For Si4PbC5 (R3m), we vary the biaxial strain in the (0001) plane until the volume per atom matches 11.90 Å³ to within 0.05 Å³, calculated with PBE+D3 in CP2K 2026.2. No setting other than -1.2, 0, +1.2 and +2.4 % can be sampled.

Starting from −1.2 %, the calculation gives 11.51 Å³. +1.2 % is chosen next because the value is too low and stretching a crystal usually gives it more volume. This run gives 12.02 Å³. Between −1.2 % and +1.2 % the result crosses the target, so the run at 0 % follows, giving 11.76 Å³. No available setting meets the tolerance. The target 11.90 Å³ falls between the results for 0 % and +1.2 %, of which +1.2 % comes closest at 12.02 Å³, and a straight line between them reaches the target near +0.6 %.